Calculations with HSE06 in VASP 6.6.1 are used to find out at which strain along [100] under uniaxial stress the volume per atom of Al3Ga3Sb2As3P (Cm) equals 24.48 Å³, within 0.04 Å³. Only the following settings are available for runs: -3, -1.5, 0, +1.5 and +3 %.

The first run, at -1.5 %, gives 24.11 Å³.

The value so far is too low. Since stretching a crystal usually gives it more volume, the next setting should be +1.5 %. The run at +1.5 % gives 24.49 Å³. Since this is within the tolerance, the search is finished after two runs.